We calculate the volume per atom of 11 crystals that contain indium one by one with GFN1-xTB in tblite 0.8.0 until one reaches 27.235 Å³ within 0.500 Å³. For every candidate, the mean atomic mass is known in advance. The table lists it.

\begin{tabular}{lrr}
\hline
candidate & structure & mean atomic mass (u) \\
\hline
In6SbAs3P2 & P31m & 91 \\
In4AsP3 & R3m & 78 \\
GaIn3AsP3 & R3m & 73 \\
Ga5InSbN5 & P3m1 & 55 \\
Al2GaIn4P7 & R3m & 57 \\
In5As4P & I-4m2 & 90 \\
Ga3In4AsN6 & R3m & 59 \\
InAs & zinc blende & 95 \\
AlIn5P6 & P3m1 & 66 \\
AlGa2InP4 & Amm2 & 51 \\
Ga2InAsP2 & Cc & 65 \\
\hline
\end{tabular}

The search relies on earlier results for crystals that contain indium, in which a higher mean atomic mass mostly comes with a larger volume per atom.

First we calculate In5As4P and obtain 27.791 Å³.

Too high. We therefore turn to In4AsP3, whose mean atomic mass is lower at 78 u, and obtain 26.926 Å³.

The result identifies this crystal as the one sought, which completes the search.